We want a band gap of 0.307 eV for CdSnO2 (P4mm), within 0.008 eV. The setting to change is the pressure. All runs are LDA calculations in the unnamed code. We can only run the calculation at 0, 0.5, 1 and 2 GPa. No other settings are available.

We start at 0 GPa. The result is 0.395 eV.

We started at an extreme setting. The value there is too high. This leaves settings on one side only. Next comes 0.5 GPa, with a result of 0.346 eV.

Fit a straight line to the last two points. It predicts the target at about 0.90 GPa. So we try 1 GPa, which gives 0.303 eV.

It is within the tolerance. So three runs were enough to reach the target.